We have 12 crystals that contain antimony. We want one with a transverse speed of sound of 3.79 km/s, give or take 0.10 km/s. Each candidate is calculated separately with CHGNet 0.3.0 in the chgnet package.

Earlier calculations give the mean nearest-neighbour distance of each candidate. The table below lists these values.

| candidate | mean nearest-neighbour distance (Å) |
|---|---|
| NbIn2SbO8 (P2) | 2.003 |
| FeSbO3 (R3c) | 2.021 |
| Hf2AgSbO6 (R3) | 2.063 |
| GaAlSb2 (P-4m2) | 2.683 |
| FeSbO4 (I4_1md) | 2.003 |
| Li2TaSbO6 (R-3) | 2.003 |
| ScNiSb (half-Heusler) | 2.654 |
| Li2NbSbO6 (R-3) | 1.999 |
| MnNiSb (half-Heusler) | 2.564 |
| AlSb (wurtzite) | 2.690 |
| BaCd2Sb2 (P-3m1) | 3.078 |
| InAlSb2 (P3m1) | 2.748 |

Here is a useful pattern from earlier results. Among crystals that contain antimony, the transverse speed of sound is mostly lower when the mean nearest-neighbour distance is larger. This guides the search.

First we calculate MnNiSb. The result is 1.82 km/s. The result is below what we want. We turn to Li2NbSbO6, which has a smaller mean nearest-neighbour distance of 1.999 Å. Its calculation gives 3.79 km/s. This is the crystal we were looking for. The search stops here.